To determine at which biaxial strain in the (0001) plane the maximum zone-centre phonon frequency without LO shift of SnS2 (CdI2 type) comes to 343.1 cm⁻¹ (within 1.0 cm⁻¹), we performed a series of PBE+D3(BJ) calculations with VASP 6.6.1. Runs can be carried out only at -1.6, -0.8, 0, +0.8 and +1.6 %, with no intermediate settings.

We began at 0 %, which yields 334.7 cm⁻¹. As the value falls short of the target and one run alone gives no indication of direction, we tried -0.8 % next and obtained 340.5 cm⁻¹. The last step went in the right direction but not far enough, so we continued further to -1.6 %, which gives 346.2 cm⁻¹. The target of 343.1 cm⁻¹ lies between the results for the neighbouring settings -1.6 % and -0.8 %, but neither result is within the tolerance. The closer of the two is -0.8 %, with 340.5 cm⁻¹, and a straight line between the two results reaches the target at about -1.16 %.

The table below lists all of the runs described above, in the order in which they were carried out.

```
strain (%)  max. phonon at Γ, no LO shift (cm⁻¹)
0                                          334.7
-0.8                                       340.5
-1.6                                       346.2
```